Calculations with r2SCAN in VASP were made one candidate at a time to find which of 10 crystals that contain tin had a volume per atom of 21.21 Å³, with a tolerance of 0.60 Å³.

The values of the mean atomic mass, known in advance for each candidate, are collected below.

| candidate | structure | mean atomic mass (u) |
|---|---|---|
| NbSnPb2O6 | I4/m | 72.2 |
| TiSnPb2O6 | Pmm2 | 67.7 |
| Ni3Sn | Fm-3m | 73.7 |
| SrAlSn | P6_3/mmc | 77.8 |
| InCuGeSnO6 | R3 | 46.6 |
| Li2CdSnS4 | Pmn2_1 | 46.7 |
| Sn2C | antifluorite | 83.1 |
| Hg3SnTe2S2 | P4/mmm | 130.0 |
| SrMnSn2 | I4/mmm | 95.0 |
| CdSnAsP | I2_12_12_1 | 84.3 |

The selection was guided by earlier results for crystals that contain tin, in which the volume per atom was mostly larger where the mean atomic mass was higher.

The first crystal calculated was Hg3SnTe2S2. Its volume per atom came out at 25.84 Å³. This was too high, so a crystal with a lower mean atomic mass was taken next: SrMnSn2, whose mean atomic mass was 95.0 u. It gave 29.03 Å³. The result for SrMnSn2 moved away from the target, against the rule of thumb, so the mean atomic mass was not all that counted. The search went on. Since the result was too high, the search moved to TiSnPb2O6, a crystal with a lower mean atomic mass of 67.7 u. Its value was 13.12 Å³. A straight line through the two most recent results met the target at a mean atomic mass of about 81.6 u. Since Sn2C came nearest with 83.1 u, it was taken next and gave 20.98 Å³. The crystal examined last was accordingly the one being looked for.